The question here is at which share of As replaced by P the density of AlInBiAs (Pmm2) reaches 5.86 g/cm³, within 0.01 g/cm³. I answer it with calculations using PBEsol in VASP. For reference, the settings that can be run are 0, 25, 50, 75 and 100 %. Values in between cannot be computed directly.

At 50 % the result is 5.78 g/cm³. The value is too low, but one point does not show the direction. I try 75 % next, which gives 5.71 g/cm³.

A straight line through the last two runs reaches the target at about 21 %. The nearest available setting is 25 %, which gives 5.86 g/cm³. That is close enough to the target of 5.86 g/cm³, and the search stops after three runs.